This entry determines, by calculations with SCAN in VASP, the biaxial strain in the (001) plane that brings the band gap of MnSO4 (Cmcm) to 2.704 eV within 0.005 eV. Before these calculations, the structures were relaxed with r2SCAN. The settings open to calculation are restricted to -3.6, -2.4, -1.2 and 0 %.

At 0 %, the starting point, the result is 2.623 eV. The search began at the end of the range. That first value was too low. So the remaining settings all lie on one side. Next comes -2.4 %, which gives 2.687 eV. From the last two runs, a linear estimate puts the target at about -3.0 %. At -3.6 %, the nearest setting to this, the result is 2.714 eV. The target of 2.704 eV lies between the results for -3.6 % and -2.4 %, which are neighbouring settings, but neither falls within the tolerance. The closer of the two is -3.6 %, at 2.714 eV. A linear interpolation between them reaches the target at about -3.2 %.